**Search over pressure for a chosen density of La2YTi3O9 (P-3m1)**

This section searches for the pressure at which La2YTi3O9 (P-3m1) has a density of 6.055 g/cm³, within 0.010 g/cm³. The runs use PET-OMat-S in UPET 0.3.1. The data set covers 0, 2, 4, 6 and 8 GPa and no intermediate settings.

The search opens with a run at 6 GPa, which gives 6.121 g/cm³.

The value so far is too high. Since pressure raises the density, the next run uses 2 GPa, which gives 5.990 g/cm³.

A linear estimate from the previous two runs gives about 4.0 GPa. Next comes 4 GPa, the nearest available setting, with 6.056 g/cm³.

That result is close enough to 6.055 g/cm³, and the search stops after three runs.